At which pressure does the mean nearest-neighbour distance of NiAuSi4 (P4/mmm) come to 2.3869 Å, within 0.0020 Å? I settle this with PBE calculations in VASP 6.6.1. My calculations are restricted to the settings 0, 1.5, 3, 4.5 and 6 GPa, so I cannot evaluate any value in between.

My first calculation is at 0 GPa, with a result of 2.4240 Å. The result so far is too high. Since pressure usually brings the atoms closer together, I move to 3 GPa, which gives 2.4049 Å.

From a straight line through the last two results, I expect the target near 5.8 GPa. At 6 GPa, the nearest setting I can use, the result is 2.3880 Å. This is within the tolerance, so I stop here.